# Which thickness of a film with (110) faces brings AlP (zinc blende) to the wanted surface energy

At which thickness of a film with (110) faces does AlP (zinc blende) reach a surface energy of 0.990 J/m², within 0.001 J/m²? I worked this out with PBEsol calculations in VASP. Runs are possible at 3.9, 7.7, 11.6 and 15.5 Å and at no setting in between.

First I tried 7.7 Å and got 0.978 J/m². The value was below the target, so I added a run at 3.9 Å to see the direction. That gave 0.807 J/m². Wrong direction. Going to the other side, at 11.6 Å, gave 0.990 J/m². That was close enough, so the search ended after three runs.

All of the runs above are collected here in the order I ran them.

| thickness (Å) | surface energy (J/m²) |
|---|---|
| 7.7 | 0.978 |
| 3.9 | 0.807 |
| 11.6 | 0.990 |